# Searching among point defects in crystals that contain hafnium for a crystal with a target substitution energy

The substitution energy is to be calculated with MACE-MPA-0+D3(BJ) in MACE, one crystal at a time, until one of 11 point defects in crystals that contain hafnium is found with a value of 3.14 eV, within 0.10 eV. The following values of distance to the site's neighbours come from earlier calculations on the candidates.

```
candidate   crystal structure                      defect  mean distance to neighbours (Å)
HfSn2SeS5                P3m1  Sb-doped, cell of 36 atoms                           2.8962
ZrHfSi2O8               I-4m2   B-doped, cell of 48 atoms                           1.5033
Hf3Se2S4                P-3m1   P-doped, cell of 36 atoms                           2.5316
ZrHf3Se3S5                 Pm   P-doped, cell of 24 atoms                           2.5265
Hf2SnSe3S3               P3m1  Pb-doped, cell of 36 atoms                           2.6765
HfSiC2                   P3m1  Al-doped, cell of 32 atoms                           2.0954
Zr2HfSeS5                P3m1  Br-doped, cell of 36 atoms                           2.7996
HfSe2               CdI2 type  La-doped, cell of 27 atoms                           2.9159
Hf3N4                   I-43d   C-doped, cell of 28 atoms                           2.3873
ZrHfSe3S3                  Pm  As-doped, cell of 32 atoms                           2.8024
ZrHfSnS6                 P3m1  Bi-doped, cell of 36 atoms                           2.7009
```

For point defects in crystals that contain hafnium, earlier results suggest that the distance to the site's neighbours and the substitution energy mostly move in opposite directions. Candidates with a larger distance to the site's neighbours are therefore expected to have a lower substitution energy.

1. Candidate 1 is As-doped ZrHfSe3S3, giving 1.90 eV.
2. The value is too low. We move to a smaller distance to the site's neighbours and take C-doped Hf3N4 (2.3873 Å), which gives 3.17 eV.

The result matches the target of 3.14 eV within the tolerance, and this crystal is the one sought. The search ends after two runs.